Calculations with r2SCAN in VASP are used to answer one question: at which biaxial strain in the (100) plane does Ba2HfTiO6 (P4/mmm) reach a band gap of 2.16 eV, within 0.01 eV? The available settings are limited to 0, +0.75, +1.5 and +2.25 %. Other settings cannot be computed.

Our first run is at 0 %. It yields 2.23 eV.

The first setting tried was the outermost one available. The value it produced was too high. Only one direction is left open. The next run uses +1.5 % and returns 2.16 eV. This meets the target of 2.16 eV within the tolerance. The search took two runs.